This search varies the pressure for CoGe (P2_13). The target is a mean nearest-neighbour distance of 2.3439 Å, give or take 0.0006 Å. The calculations use r2SCAN in VASP. The settings available for runs are 0, 2, 4, 6 and 8 GPa, and no others.

The first run, at 0 GPa, gives 2.3560 Å. So far the result is too high. Since pressure usually brings the atoms closer together, the next run uses 2 GPa. The result is 2.3533 Å. A linear estimate from the last two runs points to about 9.0 GPa. We run at 8 GPa, the closest setting available. The result is 2.3436 Å. The result lies within the tolerance. No further runs are needed.